### A target density of states near the Fermi level among crystals that contain nickel

Which of the 11 crystals that contain nickel has a density of states near the Fermi level of 1.206 states/eV per atom, within 0.040 states/eV per atom, is found by calculating candidates in turn with WC in SIESTA. Before these calculations, the structures were relaxed with PBEsol. The following table lists the mean atomic mass of the candidates, which is known beforehand.

```
candidate          mean atomic mass (u)
Ni3Pd3Si2Ge (P-6)                 69.35
SrCaNi4As4 (C2/m)                 66.22
Co2NiRu (P4/mmm)                  69.41
NiB (Pnma)                        34.75
FeNi (R-3m)                       57.27
NiP (Cmcm)                        44.83
CoNiPt2 (I-4m2)                  126.95
Al3Ni2Ag3 (P4mm)                  65.24
FeNi6Pt (P4/mmm)                  75.39
NiPt2Ru (P4/mmm)                 137.48
Fe2CoNiB2 (Cm)                    41.82
```

Within crystals that contain nickel, earlier results show that candidates with a higher mean atomic mass mostly have a higher density of states near the Fermi level. The next candidate is chosen accordingly.

The search begins with NiB, which gives 0.407 states/eV per atom. Too low. Next is a crystal with a higher mean atomic mass, namely FeNi6Pt (75.39 u), which gives 1.202 states/eV per atom. This is the crystal that was looked for. The search took two runs.